The aim of this search is to find which of 14 crystals that contain cadmium has a formation energy of -1.81 eV/atom, within 0.09 eV/atom. The formation energy is calculated for one candidate at a time with SevenNet-l3i5 in SevenNet. Earlier calculations provide the mean nearest-neighbour distance for every candidate, as set out in the following table.

```
candidate    structure  mean nearest-neighbour distance (Å)
CdSnSb2            R3m                                 2.84
MgZn2CdS4         P3m1                                 2.40
CdAl2O4           Cmcm                                 1.97
Mn3Zn2CdTe6       P312                                 2.89
Cd3Te2Se        P6_3mc                                 2.78
LiAl2Cd2        P4/nmm                                 2.78
Sr2Cd5Co5        P-6m2                                 2.70
Cs2CdCl3F         I4mm                                 2.68
ZnCdO2          Pmc2_1                                 2.06
CaZn4CdO6           Cm                                 2.03
Cd2PbO4         I4/mmm                                 2.11
ZnCd3S4           Amm2                                 2.47
Sr5CdO6           Pmmm                                 2.54
ZnCdO2            Cmmm                                 2.05
```

For crystals that contain cadmium, a larger mean nearest-neighbour distance has mostly been accompanied by a higher formation energy in earlier results. This relation is used to direct the search.

The first candidate is Sr5CdO6, whose formation energy comes out as -2.44 eV/atom. Since the value falls short of the target, the next candidate was chosen with a larger mean nearest-neighbour distance. This is Cd3Te2Se, at 2.78 Å, and the result was -0.51 eV/atom. A linear estimate from the last two results suggests a mean nearest-neighbour distance of roughly 2.62 Å. The closest remaining candidate is Cs2CdCl3F, with 2.68 Å, whose calculation yielded -1.86 eV/atom. This identifies the crystal sought, and no further candidates need to be examined.